## Search over strain along [0001] under uniaxial stress for a chosen band gap of Si3Ge3N8 (R3)

Which strain along [0001] under uniaxial stress brings the band gap of Si3Ge3N8 (R3) to 3.030 eV, give or take 0.006 eV? The answer comes from PBEsol calculations in VASP 6.6.1. The data set covers -3.6, -2.4, -1.2 and 0 % and no intermediate settings.

A first calculation at -3.6 % yields 2.956 eV. With the first run at an extreme setting and a result below the target, there is no room to go further out. The search continues with -2.4 % and obtains 3.016 eV.

That step moved in the right direction without reaching the target. A run at -1.2 %, further on, gives 3.048 eV. Between -2.4 % and -1.2 %, two neighbouring settings, the results bracket 3.030 eV, but neither is within the tolerance. -2.4 % is the nearer of the pair and gives 3.016 eV. Drawing a straight line between the two results suggests that the target would be reached at about -1.9 %.